For V3Si (Pm-3n), the pressure is sought at which a mean nearest-neighbour distance of 2.409 Å is obtained, with a tolerance of 0.002 Å. All runs were carried out with r2SCAN in VASP 6.6.1. Only the settings 0, 4, 8 and 12 GPa could be sampled in the runs.

At 8 GPa, a value of 2.381 Å is obtained.

Because pressure usually brings the atoms closer together, and the current value is too low, the search was moved to 4 GPa. There, 2.395 Å was obtained.

Assuming a linear dependence between the last two points, the target would be reached at about 0.0 GPa. At 0 GPa, the nearest setting available, 2.410 Å is obtained.

The result therefore agrees with the target of 2.409 Å within the tolerance, so no further runs were made. In total, three runs were required.

The runs are summarized below in chronological order.

| pressure (GPa) | mean nearest-neighbour distance (Å) |
|---|---|
| 8 | 2.381 |
| 4 | 2.395 |
| 0 | 2.410 |